### A target electron affinity among films that contain cadmium

The goal is to find, among 11 films that contain cadmium, one with an electron affinity of 4.2 eV to within 0.1 eV. We compute the electron affinity candidate by candidate, using PBE+D3(BJ) in CP2K. Earlier calculations have the mean nearest-neighbour distance for all the candidates, listed below.

| candidate | crystal structure | film | mean nearest-neighbour distance (Å) |
|---|---|---|---|
| ZnCdTe2(110) | I-42d | 8.9 Å | 2.67 |
| CaCd2P2(11-20) | P-3m1 | 8.6 Å | 2.67 |
| CaCdAsBr(11-20) | P-6m2 | 4.8 Å | 2.74 |
| ZnCdTeSe(110) | – | 9 Å, Se at the surface | 2.55 |
| ZnCdTeS(110) | – | 9 Å, S at the surface | 2.47 |
| SrCd2SbP(11-20) | – | 9 Å, P at the surface | 2.79 |
| CdSe(10-10) | wurtzite | 3.7 Å | 2.61 |
| SrCd2Sb2(11-20) | – | 9 Å, Sb at the surface | 2.96 |
| CdSiAs2(11-20) | R3m | 8.2 Å | 2.40 |
| SrCd2SbAs(11-20) | – | 9 Å, As at the surface | 2.85 |
| ZnCdSeS(11-20) | R3m | 8.1 Å | 2.39 |

We can lean on earlier results here. For films that contain cadmium, a larger mean nearest-neighbour distance mostly comes with a smaller electron affinity.

We start with ZnCdTe2(110), whose electron affinity comes out as 3.5 eV. This undershoots. The search turns to CdSiAs2(11-20), whose mean nearest-neighbour distance is smaller at 2.40 Å. The result is 4.4 eV. If the change between the last two results were linear, the target would sit at a mean nearest-neighbour distance of about 2.46 Å. Among those left, ZnCdTeS(110) is closest at 2.47 Å. It gives 4.4 eV. The value is too high. A crystal with a larger mean nearest-neighbour distance is taken next, ZnCdTeSe(110) (2.55 Å), and gives 4.2 eV. That matches 4.2 eV, so the search ends here after four runs.